Target elastic constant C11 among crystals of space group P3m1 that contain nitrogen

I look among 10 crystals of space group P3m1 that contain nitrogen for one with an elastic constant C11 of 364.5 GPa within 7.0 GPa, calculating each candidate in turn with PBEsol in VASP 6.6.1. The table gives the volume per atom of each candidate, taken from earlier calculations.

| candidate | volume per atom (Å³) |
|---|---|
| ZnGeN2 | 11.52 |
| Al2InPN2 | 15.17 |
| In3P2N | 21.90 |
| ZnSiN2 | 10.45 |
| ZnSnN2 | 13.52 |
| YGaInN3 | 12.09 |
| YScInN3 | 12.66 |
| ScAl2GaN4 | 11.60 |
| YScAlN3 | 11.25 |
| Al2BN3 | 9.00 |

In earlier results for crystals of space group P3m1 that contain nitrogen, the elastic constant C11 mostly falls as the volume per atom rises, so a larger volume per atom points to a lower elastic constant C11. I picked candidates on that basis.

1. For ZnGeN2, the first candidate, I get 272.9 GPa.
2. The result is too low. I move to a smaller volume per atom and try ZnSiN2 (10.45 Å³), which gives 319.6 GPa.
3. The last two results, joined by a straight line, suggest a volume per atom of about 9.42 Å³. I take Al2BN3 (9.00 Å³) as the nearest candidate left and get 368.9 GPa.

It matches the target of 364.5 GPa, so the search ends with this crystal.